Target: a density of 7.08 g/cm³ ± 0.01 g/cm³ for SnPbSeS (R3m). Setting varied: share of Se replaced by Te. Method: PBEsol in the unnamed code. Runs are available only at 0, 33.3, 66.7 and 100 %.

The search starts at 100 %, where the value is 7.15 g/cm³.

A run at one limit of the range gave a value that is too high. The search can only move inward from there. Next comes 33.3 %, with a result of 7.05 g/cm³.

A linear estimate from the last two runs puts the target near 53 %. The closest setting available is 66.7 %, and it yields 7.08 g/cm³.

Result: 66.7 %, with 7.08 g/cm³, meets the target of 7.08 g/cm³.